### Adjusting the share of S replaced by Se to reach a target mean nearest-neighbour distance in MgS (rock salt)

A value of the share of S replaced by Se is looked for at which the mean nearest-neighbour distance of MgS (rock salt) lies within 0.01 Å of 2.72 Å. The calculations are done in Quantum ESPRESSO with PBE. Calculations can be run only at the following settings: 0, 50, 75 and 100 %.

First, the calculation is run at 50 %, giving 2.69 Å.
Since the value is too low and the right direction is not yet known, a second run is made at 75 %. This gives 2.72 Å.
The target is therefore met within the tolerance, and the search ends here after two runs.